A wanted density for Ti2AlGa (P4/mmm), reached by changing the biaxial strain in the (001) plane

This search looks for the biaxial strain in the (001) plane that gives Ti2AlGa (P4/mmm) a density of 5.098 g/cm³, within 0.005 g/cm³. All runs use PBEsol in VASP. The available settings are 0, +0.75, +1.5 and +2.25 %. No others can be run.

First setting +2.25 %. The value comes out as 5.068 g/cm³.

Current value: too low. Since stretching a crystal usually lowers its density, the search moves toward +1.5 %. The run at +1.5 % gives 5.097 g/cm³.

The value is within the tolerance. The target was 5.098 g/cm³. Runs made: two runs.